Finding the pressure that gives BaO (NiAs type) a chosen volume per atom

This search looks for the pressure that gives BaO (NiAs type) a volume per atom of 17.9 Å³, to within 0.1 Å³. Each run is a PBEsol calculation in GPAW. Calculations are available only at 0, 4, 8, 12 and 16 GPa.

At 0 GPa, the first result is 20.2 Å³.

So far the value was too high. The search moved to 8 GPa because pressure lowers the volume per atom. This run gave 18.5 Å³.

The last two runs define a straight line. It meets the target at about 10.8 GPa. The next run is at 12 GPa, the nearest setting. The result is 17.9 Å³.

This is within the tolerance, and the search ended.